### Control of the minimum direct gap of Ga5In3Se6S2 (P3m1) by biaxial strain in the (0001) plane

At which biaxial strain in the (0001) plane does the minimum direct gap of Ga5In3Se6S2 (P3m1) reach 0.378 eV, within 0.030 eV? We answer this with rev-vdW-DF2 calculations in VASP 6.6.1. The accessible settings are restricted to -1, 0, +1 and +2 %.

We begin at 0 % and obtain 0.562 eV. A second point is needed, as the value is too high and its trend unknown. At +2 %, it is 0.213 eV. The linear estimate is about +1.1 %. Its nearest available setting, +1 %, returns 0.382 eV. This is within tolerance of the target, and no further runs are needed.